## Selecting from crystals of space group Pm-3m by transverse speed of sound

We searched 11 crystals of space group Pm-3m for one with a transverse speed of sound of 6.342 km/s, within 0.200 km/s. Each candidate was calculated in turn with LDA in CP2K. The table below lists the volume per atom of each candidate from earlier calculations.

| candidate | volume per atom (Å³) |
|---|---|
| Ca3PCl3 | 24.7 |
| Sc3InB | 19.2 |
| Ti4CN3 | 9.2 |
| In4SeS3 | 22.0 |
| Cd3PbS4 | 20.7 |
| Ca4Te3Se | 28.9 |
| Al4SbAs3 | 19.0 |
| LaB6 | 9.9 |
| Sc3AlN4 | 10.3 |
| Sn3PbS4 | 23.4 |
| Sc3SnB | 18.8 |

Earlier results for crystals of space group Pm-3m show that those with a larger volume per atom mostly have a lower transverse speed of sound. We used this to guide the choice.

We began with Cd3PbS4, which gives 2.333 km/s.

The result falls short of the target. Ti4CN3, with its smaller volume per atom of 9.2 Å³, gives 6.479 km/s.

This is the crystal that was sought.